Using VASP 6.6.1 with PBEsol, we search for the thickness of a film with (001) faces giving WPbS4 (I4_1/a) an electron affinity of 5.125 eV, within 0.020 eV. We can run at 3.9, 7.8, 11.6 and 15.5 Å only.

We start at 15.5 Å and obtain 5.258 eV. Since the opening run used a limiting setting and its value was too high, only one side is left to try. Running 7.8 Å next gives 5.126 eV. The target of 5.125 eV is thus met within the tolerance after two runs.